Which of 9 crystals with the fluorite structure has a minimum direct gap of 5.603 eV, within 0.200 eV? Runs with HSE06@PBE in GPAW test one candidate at a time. The structures used here come from a relaxation with PBEsol. That step came first.

For every candidate, the mean atomic mass is known in advance. It is listed below.

| candidate | mean atomic mass (u) |
|---|---|
| BeF2 | 15.67 |
| HgF2 | 79.53 |
| BaF2 | 58.44 |
| BaCl2 | 69.41 |
| CaF2 | 26.02 |
| CaCl2 | 36.99 |
| SrF2 | 41.87 |
| HfO2 | 70.16 |
| MgF2 | 20.77 |

Earlier data on crystals with the fluorite structure: mean atomic mass and minimum direct gap mostly move in opposite directions. So a higher mean atomic mass points to a smaller minimum direct gap. This guides the selection.

1. SrF2 is calculated first. The minimum direct gap is 9.206 eV.
2. The last result is too high, so the search moves to a higher mean atomic mass. HgF2 (79.53 u) gives 2.969 eV.
3. A straight line through the last two results puts the target at a mean atomic mass of about 63.63 u. Of the candidates left, BaF2 comes nearest with 58.44 u, and it gives 8.991 eV.
4. A linear estimate places the target near a mean atomic mass of 70.31 u. The next candidate is HfO2 (70.16 u), the closest of those remaining, with a result of 5.626 eV.

The run for HfO2 gives 5.626 eV. The target is met. Total: four runs.